The task is to find, among 15 crystals that contain scandium, a crystal whose band gap is 4.56 eV, allowing a deviation of 0.30 eV. We calculate the candidates one after another with r2SCAN in GPAW 26.7.0. The table below lists the volume per atom of each candidate, as known from earlier calculations.

```
candidate           volume per atom (Å³)
ScCuTe2 (P3m1)                      26.0
Sc2TiGeO7 (Cm)                      12.8
Sc2AsP (P4/mmm)                     19.7
Y2ScInN4 (P2/m)                     13.3
Li2ScAsS4 (C2/m)                    18.0
ScAlGa2O6 (R3)                      10.0
ScF3 (P-3m1)                        12.0
ScTaPb2O6 (P4/mmm)                  13.4
ScAl2InN4 (P2/m)                    10.1
ScF3 (ReO3 type)                    16.4
ScCuS2 (I-42d)                      21.0
YScSi2O7 (C2)                       12.2
Li2ScSbS4 (C2/m)                    19.3
Sc2ZnIr (Heusler)                   17.4
RbScZnN2 (P-4m2)                    18.9
```

Earlier results for crystals that contain scandium show that those with a larger volume per atom mostly have a smaller band gap. We use this trend to guide our choice.

The first candidate is Li2ScAsS4, with a calculated band gap of 1.84 eV.

The result falls short of the target. Following the rule of thumb, we move to a smaller volume per atom and calculate YScSi2O7, whose volume per atom is 12.2 Å³. The result is 5.32 eV.

If we draw a straight line through the last two results, we expect the target near a volume per atom of 13.5 Å³. The closest remaining crystal is ScTaPb2O6 (13.4 Å³), which yields 2.44 eV.

Assuming a straight line through the two most recent points, the target should correspond to a volume per atom of about 12.5 Å³. We therefore calculate Sc2TiGeO7, whose volume per atom of 12.8 Å³ is closest, and obtain 4.69 eV.

This crystal meets the target within the tolerance, which concludes the search.